The question is which of 8 crystals of space group Ima2 that contain silicon has a density of 14.06 g/cm³, within 0.40 g/cm³. The density is calculated with PBE in Quantum ESPRESSO, for one candidate at a time. The table lists each candidate with its mean atomic mass, which is already known.

| candidate | mean atomic mass (u) |
|---|---|
| SnSiO4 | 35.13 |
| SiGeO4 | 27.45 |
| SiO2 | 20.03 |
| HfTaSi | 129.17 |
| TaWSi | 130.96 |
| HfWSi | 130.14 |
| ZrTaSi | 100.09 |
| HfSiO4 | 45.10 |

The choice is guided by earlier results. For crystals of space group Ima2 that contain silicon, those with a higher mean atomic mass mostly show a higher density.

1. The first candidate is HfSiO4. Its density comes out as 2.92 g/cm³.
2. This falls short of the target. The next crystal, TaWSi, has a higher mean atomic mass of 130.96 u. Its result is 14.09 g/cm³.

This is the crystal that was looked for. The search ends here.